## Picking one of the crystals of three elements by its formation energy

The task is to find, among 11 crystals of three elements, a crystal with a formation energy of -2.8179 eV/atom give or take 0.1000 eV/atom. We work through the candidates one by one, using PBEsol in Quantum ESPRESSO. The table below lists the mean atomic mass of each candidate, which is already known.

| candidate | structure | mean atomic mass (u) |
|---|---|---|
| Ti3GeO8 | C2/m | 28.69 |
| AlIn2P3 | P-3m1 | 58.26 |
| Ti2WGe6 | C222 | 79.48 |
| OsSbS | P2_1/c | 114.68 |
| CaRuO3 | I4/mcm | 37.83 |
| MoPbO4 | I4_1/a | 61.19 |
| TaAgW2 | Cmm2 | 164.12 |
| Hf4NbN5 | R-3m | 87.69 |
| CsKSe | half-Heusler | 83.66 |
| CaPdH3 | cubic perovskite | 29.90 |
| La3ScO6 | P3m1 | 55.77 |

For crystals of three elements, earlier results point to a simple trend: the mean atomic mass and the formation energy tend to rise together, so a higher mean atomic mass mostly means a higher formation energy. That trend guides our choice. First up is Ti2WGe6. Its formation energy is -0.3714 eV/atom. The result is above the target. We therefore move to a lower mean atomic mass and try Ti3GeO8 (28.69 u), which gives -2.7679 eV/atom. This is the crystal that meets the target, found after two runs.